For Ti8CN3 (P2/m), which pressure gives a density of 5.070 g/cm³, within 0.010 g/cm³? We answer this with calculations in VASP, using PBEsol. Runs are possible at 0, 3, 6, 9 and 12 GPa and at no other settings.

The first run, at 9 GPa, gives 5.138 g/cm³. As things stand the result is too high. We know that pressure raises the density, and this points towards 3 GPa. That setting gives 5.010 g/cm³.

From the last two runs, a linear estimate places the target near 5.8 GPa. The run at 6 GPa, the nearest available, yields 5.075 g/cm³. The value lies inside the tolerance, so the search finishes with three runs.

All of the runs set out above are collected in the following table, in the order in which they were made.

| pressure (GPa) | density (g/cm³) |
|---|---|
| 9 | 5.138 |
| 3 | 5.010 |
| 6 | 5.075 |